**Finding the share of Ta replaced by Zr at which TaC (rock salt) reaches a chosen lattice parameter a**

This section shows how the share of Ta replaced by Zr needed for a lattice parameter a of 3.1384 Å in TaC (rock salt) can be found by calculation. We accept a deviation of 0.0080 Å and use PET-OMAD-S in UPET. It should be kept in mind that runs are possible at 0, 33.3, 66.7 and 100 % and at no other settings.

We begin at 100 % and obtain 3.3010 Å. Since the first run sat at the edge of the available settings and its value was too high, the remaining settings all lie on one side. Of these, 66.7 % is tried next and gives 3.2402 Å. A linear estimate from the last two runs places the target near 11 %. The closest setting we can use is 0 %, and there the result is 3.1394 Å. The result meets the target of 3.1384 Å within the tolerance, and no further runs are needed.

The following table summarizes the runs discussed so far, arranged in the sequence in which they were performed.

```
share replaced (%)   a (Å)
100                 3.3010
66.7                3.2402
0                   3.1394
```